Among 14 crystals that contain chlorine, one with a formation energy of −0.919 eV/atom within 0.060 eV/atom is sought. The calculations use PBEsol+D3(BJ) in SIESTA, one candidate at a time. Earlier calculations already provide volume per atom for all candidates, summarised in this table.

```
candidate      structure  volume per atom (Å³)
Rb2Tl2BrCl5         I4mm                33.466
Cs2NaLaCl6         Fm-3m                30.861
Rb2LiBiCl6        P4/mmm                29.121
Cd2BrCl3           P-6m2                29.766
Mg2BrCl3           P-6m2                26.436
Cs2NaLaBr4Cl2     I4/mmm                34.023
Zn6P3BrCl2          P31m                21.630
LiBiBr2Cl2          Cmmm                27.480
Ca2BrCl3           P-6m2                33.330
Na2La2NCl5        I4/mmm                25.956
Cd3Cl4F2          I4/mmm                26.332
K2LiBiCl6         P4/mmm                28.822
Zn2BrCl3           P-6m2                24.593
Cs2Tl2BrCl5         I4mm                33.314
```

For crystals that contain chlorine, earlier results indicate that formation energy mostly falls where volume per atom is larger. The search uses this to pick candidates.

The search begins with Cd3Cl4F2, which gives −1.359 eV/atom. The value lies below the target. A candidate with a smaller volume per atom is needed. Zn2BrCl3, at 24.593 Å³, gives −0.882 eV/atom. The search is complete after two runs, since this crystal meets the target.